Which of 16 crystals of three elements has a minimum direct gap of 3.885 eV, to within 0.100 eV? To answer this, the minimum direct gap is calculated candidate by candidate with rSCAN, using VASP 6.6.1. For each candidate, the mean nearest-neighbour distance is already known from previous calculations, as the table shows.

| candidate | structure | mean nearest-neighbour distance (Å) |
|---|---|---|
| YAlO3 | R3m | 2.0030 |
| InAlSb2 | P3m1 | 2.7194 |
| Al3InAs4 | R3m | 2.4724 |
| GaAlN2 | Pmc2_1 | 1.8999 |
| GaAlP2 | Pmc2_1 | 2.3593 |
| BNO4 | I-4 | 1.3928 |
| VIrSi | half-Heusler | 2.4745 |
| Ti2N2O | Cmc2_1 | 1.8499 |
| Sc2SO2 | I4/mmm | 2.2574 |
| SrTiO3 | P4/mbm | 2.1157 |
| SnSiO4 | P2_1 | 1.6660 |
| ZnCd4Se5 | I-4m2 | 2.6008 |
| CsTlCl3 | Fm-3m | 2.9096 |
| GaB3P4 | P-43m | 2.0475 |
| Ga4As3P | Amm2 | 2.4092 |
| LiCoO2 | R-3m | 1.9557 |

The choice of candidate follows a trend seen in earlier results for crystals of three elements: where the mean nearest-neighbour distance is larger, the minimum direct gap is mostly smaller.

The calculation for CsTlCl3, the first candidate, yields 1.807 eV. Since the result lies below the target, we turn to a crystal with a smaller mean nearest-neighbour distance, namely GaAlP2 at 2.3593 Å. It gives 1.920 eV. This is too low, so the next candidate should have a smaller mean nearest-neighbour distance. We choose Ti2N2O, whose mean nearest-neighbour distance is 1.8499 Å, and obtain 2.430 eV. To raise the value toward the target, a crystal with a smaller mean nearest-neighbour distance is chosen next: BNO4, at 1.3928 Å, which gives 7.202 eV. By a straight line through the last two results, the target lies near a mean nearest-neighbour distance of 1.7105 Å. SnSiO4 comes closest among the rest (1.6660 Å) and gives 3.827 eV. Since the value falls inside the tolerance, the search ends here with this crystal as the one sought.